The question here is at which biaxial strain in the (0001) plane the band gap of K2TaNbO6 (R3m) comes within 0.010 eV of 4.902 eV. I answered it with PBE0@PBE calculations in GPAW 26.7.0. I had relaxed the crystal structures with PBE before these calculations. Calculations are possible at 0, +0.75, +1.5 and +2.25 % only, and at no other setting.

At +2.25 %, the first run gives 4.977 eV.
At the extreme setting used first, the result was too high. I therefore turned to the remaining side and ran +0.75 %, which gives 4.828 eV.
The linear estimate from the last two runs is about +1.49 %. I used +1.5 %, the nearest setting available, and it gives 4.902 eV.
This is within the tolerance, so I ended the search here.